## Finding the thickness of a film with (001) faces that gives CoPt (Pmma) a target work function

We search for the thickness of a film with (001) faces that brings the work function of CoPt (Pmma) to 5.390 eV ± 0.004 eV. All runs use PBEsol in VASP. Runs are possible only at 4.6, 9.1, 13.7 and 18.2 Å.

The first run, at 9.1 Å, gives 5.413 eV.

The result exceeds the target. With one point the direction is unknown, so we try 18.2 Å, which gives 5.389 eV.

The result meets the target of 5.390 eV within the tolerance. The search ends after two runs.